Which strain along [110] under uniaxial stress puts the uniaxial stress of Na4H3F (Pm-3m) at 0.239 GPa, allowing 0.050 GPa either way? Runs with PBEsol in Quantum ESPRESSO 7.5 provide the answer. The calculations could be run only at -1, -0.5, +0.5 and +1 %.

At +1 %, the first calculation yields 0.520 GPa.

The value stands too high at this point. Because more stretching needs more tensile stress, the right move is clear. The search goes to -0.5 %. There it finds -0.278 GPa.

A linear estimate from the last two runs puts the target near +0.47 %. We run at +0.5 %, the nearest setting. The result is 0.261 GPa.

It lies within the tolerance of the target. No further run is needed.